# The band gap of crystals that contain copper: a screening study

Which of 8 crystals that contain copper has a band gap of 2.691 eV, within 0.060 eV? The band gap is calculated with PBE0 in PySCF, one candidate at a time. The geometries used here had been relaxed with PBE.

Each candidate is listed below with its mean atomic mass, which is already known.

```
candidate   structure  mean atomic mass (u)
LiCuCl2          P3m1                  35.3
AlGaCu2O4       P-3m1                  36.0
CuAgHgI4         P222                 125.7
TaCu3Se4        P-43m                  85.9
Li2CuTeS3I         Cm                  53.5
GaInCu2O4       P-3m1                  47.0
CuI          wurtzite                  95.2
Cu2HgI4         P-42m                 119.3
```

Among crystals that contain copper, those with a higher mean atomic mass have mostly had a smaller band gap in earlier results, and the search uses this as a guide.

The search starts with TaCu3Se4, which gives 3.303 eV. The value lies above the target, so Cu2HgI4, whose mean atomic mass is higher at 119.3 u, is calculated next. It gives 1.717 eV. A linear estimate based on the last two results points to a mean atomic mass of about 98.8 u, and CuI, the nearest remaining candidate at 95.2 u, yields 2.725 eV. This crystal therefore meets the criterion, and the search stops after three runs.